**Which of the crystals of space group Pmm2 has the wanted Young's modulus**

Here 14 crystals of space group Pmm2 are searched for a Young's modulus of 374 GPa, within 6 GPa. PET-OMat-S runs in UPET take them one after another.

Earlier calculations give the volume per atom of each candidate:

\begin{tabular}{lr}
\hline
candidate & volume per atom (Å³) \\
\hline
Ga5InP6 & 21.725 \\
AlGaInSbAs2 & 27.724 \\
TiTaSiGe & 16.097 \\
AlGaIn2As2P2 & 24.943 \\
Ga2InAuSb4 & 31.505 \\
AlCu6Bi & 14.377 \\
FeCoNi3Pt3 & 12.926 \\
MnCoNi4Pt2 & 12.442 \\
ZrHfNb2N4 & 11.404 \\
MnNi4Pt2Ru & 12.830 \\
NiPdGe2 & 14.728 \\
MnCoNiPt & 12.681 \\
TaVNi6 & 11.739 \\
ZrSi5Ge2C4 & 14.524 \\
\hline
\end{tabular}

Earlier results for crystals of space group Pmm2 show that a larger volume per atom mostly goes with a lower Young's modulus. This guides the choice.

NiPdGe2 comes first, with a Young's modulus of 100 GPa. Below target, so ZrHfNb2N4 is chosen for its smaller volume per atom of 11.404 Å³. It yields 372 GPa. Done in two runs: this crystal is the one that was looked for.